## Finding a crystal with a chosen band gap among crystals that contain indium

Which of these 13 crystals that contain indium has a band gap of 2.40 eV, within 0.10 eV? We calculate the band gap for one candidate at a time, using r2SCAN in GPAW 26.7.0. The crystal structures themselves come from an earlier relaxation with PBEsol, a separate method. The table below lists the mean atomic mass of each candidate, which we already know.

| candidate | structure | mean atomic mass (u) |
|---|---|---|
| Cs2InAgBr2Cl4 | I4/mmm | 79 |
| MgGaInO4 | Imma | 39 |
| In4SeS3 | Pm | 79 |
| Lu2InSbO6 | R3 | 68 |
| InAuS2 | P3m1 | 94 |
| Ga2InAsP2 | Imm2 | 65 |
| Ga6In6SbAs2P9 | Pm | 69 |
| AlIn2As3 | P-3m1 | 80 |
| Ga5In3P8 | Pm | 59 |
| ZnIn2O4 | spinel | 51 |
| ScZnInO4 | R3m | 41 |
| HfInPd2 | Heusler | 127 |
| AlIn2B3As6 | Cm | 62 |

We can use a trend seen in earlier results for crystals that contain indium. Those with a higher mean atomic mass mostly have a smaller band gap, which tells us where to look.

Our first candidate, Ga5In3P8, gives 1.55 eV. We are below the target, which points to a lower mean atomic mass. The next candidate is MgGaInO4, with a mean atomic mass of 39 u, and it gives 2.87 eV. To bring the value down, we go to a crystal with a higher mean atomic mass: ZnIn2O4, at 51 u. This gives 1.90 eV. The linear estimate from the last two results is a mean atomic mass of about 45 u. Among those left, ScZnInO4 is nearest at 41 u, and its result is 2.36 eV. This crystal matches the target of 2.40 eV, so we are done after four runs.